# Finding the biaxial strain in its plane that gives BiSbTe3 (single layer) a wanted band gap

The question is which biaxial strain in its plane gives BiSbTe3 (single layer) a band gap of 1.08 eV, allowing a deviation of 0.02 eV. I answer it with GPAW 26.7.0, at the HSE06@PBE level. The structures used here had been relaxed beforehand with PBEsol, not with the method of the calculations themselves. Calculations can be done at -3, -1.5, 0, +1.5 and +3 % and at no other settings.

Beginning with 0 %, I get 1.16 eV.

This lies too high, but from one point I cannot tell which way the setting should move. A second run at −1.5 % gives 1.23 eV.

A straight line through the last two runs reaches the target at about +1.7 %. The nearest setting available is +1.5 %, which gives 1.08 eV.

The result falls inside the tolerance, and I stop the search at this point.